This problem asks for the pressure that brings the band gap of Cs2Ge2Br3Cl3 (P-4m2) to 0.530 eV, within 0.020 eV. Each run is a PBE calculation in GPAW. The settings for which runs can be made are limited to 0, 0.5, 1, 1.5 and 2 GPa. Values between or beyond these cannot be calculated.

At 0 GPa, the first calculation yields 0.879 eV. The first run, at the extreme setting, gave a value that was too high, which leaves only one direction open. The run at 0.5 GPa comes next and yields 0.790 eV. A linear estimate from the last two results places the target at about 1.96 GPa. The closest setting available, 2 GPa, gives 0.543 eV. This is within the tolerance, and the search ends here.